# Locating a desired band gap among crystals of two elements

The aim was to identify which of 13 crystals of two elements had a band gap of 1.71 eV within 0.08 eV. Candidates were calculated one after the other with MS2 in GPAW. The calculations were carried out on structures relaxed with r2SCAN+D3(BJ). The table below gives the known mean atomic mass of each candidate.

```
candidate,structure,mean atomic mass (u)
AuBr,P4_2/ncm,138
GeS2,P4_2/nmc,46
HfTe2,R-3m,145
HBr,rock salt,40
HBr,I4mm,40
SiS2,P4_2/nmc,31
PtSe2,CdI2 type,118
TaS2,R-3m,82
HBr,P6_3/mmc,40
GaSe,P-6m2,74
CuTe,rock salt,96
GaSe,C2/m,74
HfS2,CdI2 type,81
```

The selection relied on a trend observed earlier for crystals of two elements: where the mean atomic mass was higher, the band gap was mostly smaller. First, 1.23 eV was obtained for HfS2. The value lay below the target, and the search moved to a lower mean atomic mass. The candidate GaSe (P-6m2), with a mean atomic mass of 74 u, gave 1.44 eV. This result was too low, so a crystal with a lower mean atomic mass was taken next: GeS2, with 46 u, gave 1.71 eV. This value fell within the tolerance, so the crystal was accepted and the search was concluded.